In this exercise, the biaxial strain in its plane is varied until the maximum zone-centre phonon frequency without LO shift of Mo3Se2S4 (single layer) lies within 0.40 cm⁻¹ of 453.17 cm⁻¹. The maximum zone-centre phonon frequency without LO shift is calculated with LDA in the unnamed plane-wave code. Runs can only be set up at the following settings: -1, -0.5, 0, +0.5 and +1 %.

The first run, at 0 %, gives 457.51 cm⁻¹. Next, to find out which way to move from a value that is too high, we run at +0.5 %: 455.44 cm⁻¹. From a linear estimate based on the last two runs, the target lies near +1.05 %. The closest setting we can use is +1 %, giving 453.23 cm⁻¹. Since this is within the tolerance, no further runs are needed. In total the search took three runs.